At which biaxial strain in the (0001) plane does the volume per atom of Zn8Se3S5 (P3m1) reach 21.19 Å³, within 0.03 Å³? We answer this with calculations using Stillinger-Weber in LAMMPS. Runs are available at 0, +1, +2 and +3 % and at no other settings.

We start at 0 % and get 20.96 Å³.

The value so far is too low. We know that stretching a crystal usually gives it more volume, so the next setting to try is +1 %. It gives 21.19 Å³.

We are now close enough to the target of 21.19 Å³, and the search is complete after two runs.